A band gap of 3.649 eV, within 0.100 eV, is sought among 10 crystals that contain tantalum, calculating the candidates one by one with PBE in GPAW. The geometries come from an earlier relaxation with LDA.

Each candidate's mean atomic mass, known beforehand, is given below.

| candidate | structure | mean atomic mass (u) |
|---|---|---|
| Ti4TaNbAl9Mo | Pmmm | 50.26 |
| TaNbBi2 | Imm2 | 172.95 |
| Cs2RbTaSe8 | I-42m | 97.00 |
| TiTa5Al2C4 | P3m1 | 87.89 |
| LuTaSi2O8 | I-4m2 | 45.01 |
| Ta3NbPt2 | Pmc2_1 | 170.99 |
| LuTaO4 | I-4m2 | 69.99 |
| NaLiTaNbO6 | R3 | 39.98 |
| Ba6Na2TaBiO12 | R-3 | 65.99 |
| Li2TaNbO6 | C2/m | 38.37 |

Since earlier results for crystals that contain tantalum mostly pair a higher mean atomic mass with a smaller band gap, the search is steered accordingly. First, Ti4TaNbAl9Mo is calculated, giving 0.000 eV. Since the result is too low, Li2TaNbO6 is taken next, with its lower mean atomic mass of 38.37 u. It gives 3.723 eV. This is the crystal in question, and no further candidates need be examined.